### Matching a wanted Young's modulus within crystals that contain nitrogen: a computational search

This search covers 8 crystals that contain nitrogen and targets a Young's modulus of 103.3 GPa within 8.0 GPa. The Young's modulus is calculated for each candidate in turn, with PET-OMat-S in UPET.

Earlier calculations give the formation energy of each candidate, listed below.

\begin{tabular}{lrr}
\hline
candidate & structure & formation energy (eV/atom) \\
\hline
AlInB4P3N3 & Cm & -0.23 \\
Ta3Nb4N7 & I4mm & -0.98 \\
Nb2CrMoN2 & P4mm & -0.70 \\
HfNbN & P4/nmm & -1.16 \\
TiTaNbN3 & P3m1 & -1.22 \\
Al2In3P4N & R3m & -0.25 \\
Ni3NCl3 & Pm-3m & 0.06 \\
GaInSbN & Pm & 0.08 \\
\hline
\end{tabular}

Among crystals that contain nitrogen, a higher formation energy has mostly gone with a lower Young's modulus in earlier results. We use this to pick candidates. Ta3Nb4N7 comes first, and its Young's modulus is 287.0 GPa. To bring the value down, the search moves to a higher formation energy and takes AlInB4P3N3 (-0.23 eV/atom), which gives 233.6 GPa. The value is above the target. The next candidate should have a higher formation energy. GaInSbN has 0.08 eV/atom, and it gives 36.2 GPa. A linear estimate from the last two points suggests a formation energy near -0.03 eV/atom. Of those left, Ni3NCl3, at 0.06 eV/atom, comes closest and yields 106.2 GPa. The search ends here, since this crystal is the one that matches 103.3 GPa.